Which of 10 crystals of space group Cm has a Debye temperature of 150.6 K, within 10.0 K? The candidates were calculated one at a time with PET-OMAD-S in UPET to answer this.

The following table gathers the volume per atom of the candidates, taken from earlier calculations.

```
candidate,volume per atom (Å³)
Si4GeSnPbC5,13.776
In5AsP4,25.944
Si7Ge2C,18.030
Al4GaIn3As2P6,22.768
Ga2InBi2As,30.245
TaNbWP3,15.018
Mg4TeSe2S,26.765
Mg3Cd5Te8,33.896
TaNbMo2As8,17.139
AlInB3N5,8.192
```

Among crystals of space group Cm, a larger volume per atom has mostly gone along with a lower Debye temperature in earlier results, which served as a guide in this search.

Starting with Mg4TeSe2S, the calculation yields 233.1 K. Being too high, the result leads to Ga2InBi2As, a candidate with a larger volume per atom of 30.245 Å³. Its calculation gives 177.2 K. A linear estimate based on the last two results suggests a volume per atom of about 31.901 Å³. The nearest remaining candidate is Mg3Cd5Te8, at 33.896 Å³, with a result of 155.9 K. That matches 150.6 K within the tolerance, so this crystal is the one being looked for.